Using UPET with PET-OMAD-S+D3(BJ), a series of runs is made to locate the biaxial strain in the (0001) plane at which the volume per atom of MgS (P6_3mc) matches 21.61 Å³ to within 0.05 Å³. Only the settings -2.4, -1.2, 0, +1.2 and +2.4 % are available for these runs.

Run one is made at 0 % and gives 21.88 Å³. It is known that stretching a crystal usually gives it more volume. With the present value too high, the search therefore moves to -2.4 %, which returns 21.33 Å³. On a linear estimate from the two most recent runs, the target lies near -1.2 %. A run at -1.2 %, the nearest available setting, gives 21.61 Å³. This run, at -1.2 %, gives 21.61 Å³, which is close enough to 21.61 Å³. The search took three runs.